The aim is to find the strain along [11-20] under uniaxial stress at which TaNb4N5 (P-6m2) has a density of 9.52 g/cm³, within 0.01 g/cm³. Method: r2SCAN in VASP 6.6.1. The available settings are -1, 0, +1 and +2 %, and no others can be run.

The search starts at -1 %, with a result of 9.58 g/cm³. +1 % comes next, because stretching a crystal usually lowers its density and the value so far is too high. It gives 9.47 g/cm³. By a straight line through the last two points, the target lies at about +0.1 %. 0 % is the nearest setting and gives 9.53 g/cm³. This is within the tolerance of the target, so the search ends.